For WSeS (P-3m1), we search for the number of layers that yields a band gap of 2.02 eV within 0.05 eV, running LAK calculations in VASP. The structures we use had previously been relaxed with a different method, PBE+D3(BJ). Runs are available at 1, 2, 3 and 5 layers and at no other settings.

The first run, at 5 layers, gives 1.01 eV. With the first run at the edge of the range and its value too low, every remaining candidate lies on one side. The search turns to 2 layers and obtains 1.58 eV. The last step goes the right way but not far enough, so the next run moves further, to 1 layer, and gives 2.00 eV. This is within the tolerance of the target value, so the search ends.